We look for the pressure at which AlNi (CsCl type) has an entropy at 298 K of 25.13 J/(K·mol of atoms), within 0.08 J/(K·mol of atoms), and run PBEsol calculations in Quantum ESPRESSO 7.5 to find it. For this question, the data set offers runs at 0, 2.5, 5 and 7.5 GPa and nowhere else.

At 0 GPa, the first calculation yields 25.75 J/(K·mol of atoms).

A value that is too high at the outermost setting leaves only one direction open. The search therefore tries 5 GPa next and obtains 24.54 J/(K·mol of atoms).

Drawing a straight line through the last two results, we expect the target at about 2.6 GPa. The run at 2.5 GPa, the nearest option, yields 25.13 J/(K·mol of atoms).

This value falls within the tolerance of the target, so the search ends here after three runs.